Calculations with PBEsol in VASP are used to find the share of Al replaced by Ga at which the lattice parameter a of AlIn3N4 (P3m1) is 3.4324 Å, within 0.0010 Å. Calculations can be carried out only at 0, 33.3, 66.7 and 100 %.

Starting at 100 %, the calculation returns 3.4478 Å.

The search began at an extreme of the available settings. The value obtained there was too high, which leaves only settings on one side. Of these, 33.3 % is taken next and gives 3.4327 Å. Since this is within the tolerance, the search terminates here, having required two runs.